We look for a crystal with a transverse speed of sound of 3.92 km/s, within 0.07 km/s, among 12 crystals of space group I-4m2, calculating one candidate after another with LDA in VASP 6.6.1. Each candidate comes with a known mean atomic mass, listed here:

| candidate | mean atomic mass (u) |
|---|---|
| Mg2CdHg2Se5 | 95.7 |
| Si2Ge3C | 47.7 |
| ScTaO4 | 48.3 |
| Ga5SbAs2P2 | 68.2 |
| Zn3Te2Se | 88.4 |
| HfSiO4 | 45.1 |
| HfGeO4 | 52.5 |
| Al3AsP2 | 36.3 |
| TiWO4 | 49.3 |
| Ga3As2P | 65.0 |
| SiGe9 | 68.2 |
| LuTaO4 | 70.0 |

For crystals of space group I-4m2, past results indicate that the mean atomic mass and the transverse speed of sound tend to move in opposite directions. A higher mean atomic mass therefore points to a lower transverse speed of sound, which informs the next choice. For HfGeO4, the first crystal calculated, the transverse speed of sound is 2.92 km/s. The result falls short, pointing to a crystal with a lower mean atomic mass. We take Al3AsP2, at 36.3 u, and obtain 3.94 km/s. That settles it: this is the crystal that meets the target of 3.92 km/s.